# Which share of In replaced by Al gives In2CdO4 (spinel) the lattice parameter a we want

We want the share of In replaced by Al at which In2CdO4 (spinel) has a lattice parameter a of 8.46 Å, give or take 0.04 Å. I used MACE-MPA-0 in MACE to find it. Any run would have to use one of 0, 25, 50, 75 and 100 %.

The first run, at 75 %, gives 8.67 Å. The value is above the target. With a single run the direction is unclear, so I tried 50 %. That gives 8.89 Å.

A linear estimate through the last two runs points to about 99 %. 100 % is the nearest setting available, and it gives 8.45 Å. That is close enough to the target of 8.46 Å, and I stopped there.